Among 13 crystals that contain lithium, which one reaches an effective electron mass of 0.41 mₑ within 0.03 mₑ? LDA calculations in VASP test one candidate at a time. The geometries used here had been relaxed with PBE.

The minimum direct gap of each candidate is known from earlier calculations and is listed below.

| candidate | structure | minimum direct gap (eV) |
|---|---|---|
| Li2HgSi2O6 | R-3 | 1.8 |
| Li2TaAsO6 | R-3 | 3.0 |
| Li3Bi2PS6 | P-3m1 | 0.5 |
| CaLi2Si2O6 | R-3 | 3.5 |
| LiBiO3 | C2/c | 0.9 |
| Li2MgSi2O6 | R-3 | 3.7 |
| LiScIr4O8 | F-43m | 1.2 |
| Na5LiS6 | Amm2 | 1.5 |
| Li2TaNbSe6 | R3 | 0.4 |
| LiAlIr4O8 | F-43m | 0.8 |
| Li2TaPO6 | R-3 | 3.8 |
| LiGaAsI | R3m | 0.6 |
| Li2TaSbO6 | R-3 | 3.2 |

The search is guided by a trend seen in earlier results for crystals that contain lithium: where the minimum direct gap is larger, the effective electron mass is mostly larger as well. The search starts with LiGaAsI, which gives 0.06 mₑ. Too low, so the search moves to a larger minimum direct gap. The choice is Li2HgSi2O6, with 1.8 eV, which gives 0.42 mₑ. The result lies within the tolerance, so this crystal is the one sought. The search took two runs.